## Matching a wanted elastic constant C33 within crystals of space group I-4m2

This search goes through 9 crystals of space group I-4m2 looking for an elastic constant C33 of 68.1 GPa, within 9.0 GPa. We run PBEsol in the unnamed plane-wave code on one candidate at a time.

The table below collects the formation energy of each candidate, taken from earlier calculations.

```
candidate,formation energy (eV/atom)
AlCuRu2,-0.0819
GaIn2SbAs2,-0.1417
In3AsP2,-0.1984
AlGa2In2P5,-0.3439
In2CuBiSe2,-0.1773
GaIn2Sb3,-0.0774
ZrTiNb2N4,-1.5296
SrZnCuGe2,-0.4162
NbVC,-0.3624
```

Among crystals of space group I-4m2, a higher formation energy has mostly gone with a lower elastic constant C33 in earlier results, so that is our guide here. Our first calculation, for SrZnCuGe2, gives 134.0 GPa. The result is above the target, so the next pick has a higher formation energy. That is In3AsP2, with -0.1984 eV/atom, and it gives 89.4 GPa. From the last two points, a straight line suggests a formation energy of about -0.0944 eV/atom. We picked AlCuRu2, the closest remaining candidate at -0.0819 eV/atom, and got 282.8 GPa. The result for AlCuRu2 moved away from the target, against the rule of thumb, so the formation energy is not all that matters. We carry on with the search. To bring the value down to the target, we chose a crystal with a higher formation energy, namely GaIn2Sb3 at -0.0774 eV/atom. The result is 66.8 GPa. With that, we have found the crystal we wanted, and no further candidates need checking.